**Search for a target elastic constant C11 among crystals that contain tungsten**

This section looks for an elastic constant C11 of 515.16 GPa, to within 10.00 GPa, among 8 crystals that contain tungsten. The elastic constant C11 of each candidate is computed separately with PET-OMAD-S in UPET 0.3.1. Values of the volume per atom for all candidates were available from earlier calculations and are collected below.

| candidate | structure | volume per atom (Å³) |
|---|---|---|
| WSi2 | I4/mmm | 13.4 |
| HfTaWC3 | P3m1 | 11.1 |
| TiAl6W | P4/mmm | 15.1 |
| TaW2N3 | P-6m2 | 10.3 |
| TiAg2WO6 | R3 | 11.4 |
| TaWPC | P3m1 | 15.8 |
| TaWMoP3 | P-6 | 14.6 |
| NbWSiC | R3m | 13.3 |

Earlier results for crystals that contain tungsten show that those with a larger volume per atom mostly have a lower elastic constant C11. This trend guides the choice of candidates.

We start with TiAl6W, which gives 174.73 GPa. The value is too low, so we turn to HfTaWC3, whose volume per atom is smaller at 11.1 Å³. Its result is 509.00 GPa. This result lies within the tolerance, so this crystal is the one looked for.